**Strain along [001] under uniaxial stress as a means of setting the c-axis Drude plasma energy of Al (fcc)**

This study identifies, by calculation, the strain along [001] under uniaxial stress required for the c-axis Drude plasma energy of Al (fcc) to equal 12.349 eV within 0.020 eV. All runs use vdW-DF as implemented in SIESTA. The settings considered here are limited to -2, -1, +1 and +2 %.

An initial run at +2 % yields 12.690 eV. The starting setting lay at the end of the available range and produced a value that was too high. Only settings on one side are thus admissible, and +1 %, tested next, gives 12.560 eV. From a linear estimate through the last two points, the target should lie at roughly -0.6 %. At -1 %, the closest available setting, we obtain 12.351 eV. This value meets the target within the tolerance, and no further calculations are required.